Crystals that contain silicon: selection by density

Task: find which of 11 crystals that contain silicon has a density of 8.259 g/cm³, within 0.300 g/cm³. Density calculated one candidate at a time with PBE in CP2K 2026.2.

Table of candidates with mean atomic mass, known in advance:

```
candidate   structure  mean atomic mass (u)
Si5Ge3Sn4          Cm                    69
WSiGe              Cm                    95
SiGe3O8          C2/m                    31
NbSiCN         P4/mmm                    37
LuIr2Si2       I4/mmm                   123
NbNiSi2         I-4m2                    52
HfTiSi4          F222                    56
ZrTiSiGe         Pmmm                    60
LaCo2SiGe        I4mm                    71
Zr2Si3Ge4C        R3m                    57
TiPt6Si2          P-6                   142
```

Earlier results for crystals that contain silicon show that a higher mean atomic mass mostly goes with a higher density. This guides the choice of candidates here.

The first candidate, TiPt6Si2, gives 15.361 g/cm³. Above target, so lower mean atomic mass next: LaCo2SiGe, mean atomic mass 71 u, gives 7.060 g/cm³. To bring the result up, WSiGe is calculated next, with a higher mean atomic mass of 95 u. It gives 10.769 g/cm³. After three runs, the search ends here. Judging by the results to date and the rule used to choose candidates, the mean atomic mass of the wanted crystal should lie between 71 u and 95 u, but no remaining candidate has a mean atomic mass in that interval. The nearest was LaCo2SiGe, with 7.060 g/cm³.